Among 9 crystals that contain lead, we search for a band gap of 4.425 eV, with a tolerance of 0.100 eV. The band gap is calculated for one candidate after another, with SCAN in GPAW 26.7.0. The relaxation of the structures was done beforehand, with PBE.

The following table lists the mean atomic mass of the candidates, which is already known.

| candidate | structure | mean atomic mass (u) |
|---|---|---|
| PbSO4 | Pmn2_1 | 51 |
| SiGe3Pb2 | P3m1 | 110 |
| PbTiO3 | P4mm | 61 |
| SnPbO3 | Amm2 | 75 |
| PbZrO3 | Amm2 | 69 |
| Cs2TlPb3I9 | P-3m1 | 149 |
| HgPbTe2 | P3m1 | 166 |
| Ge2SnPb | R3m | 118 |
| MgPb3 | P-6m2 | 161 |

I used a trend from earlier results for crystals that contain lead. In these, a higher mean atomic mass mostly comes with a smaller band gap. The first candidate is SiGe3Pb2. Its band gap comes out as 0.000 eV. The result is below the target. The next candidate should have a lower mean atomic mass. We choose PbSO4, at 51 u. It gives 4.373 eV. This is within the tolerance of the target. So this is the crystal we were looking for.